We search 9 crystals of three elements for a minimum direct gap of 0.83 eV, within 0.08 eV. Each candidate needs its own calculation. These use PBE+D3(BJ) in VASP 6.6.1.

The formation energy of each candidate was calculated earlier. The next table gives these values.

```
candidate	structure	formation energy (eV/atom)
NaBiCl4	C2/m	-1.3686
MgSn3O4	I4mm	-1.5922
Pt2SnS6	P-31m	-0.4932
SnP2S6	R3	-0.3918
Zr2Br3Cl5	P1	-1.8092
Hf5Se2S8	P-3m1	-1.6229
SiGeP2	Cm	-0.0710
GaInSe2	C2/m	-0.4722
ZnSnS3	P3m1	-0.5360
```

Earlier results for crystals of three elements show a trend. Those with a higher formation energy mostly have a smaller minimum direct gap. We use this to choose the next candidate.

1. First comes ZnSnS3. The calculated minimum direct gap is 0.93 eV.
2. The result is above the target. The next candidate should have a higher formation energy. We take GaInSe2, whose formation energy is −0.4722 eV/atom. It gives 0.84 eV.

The tolerance is met. We have found the crystal we were looking for.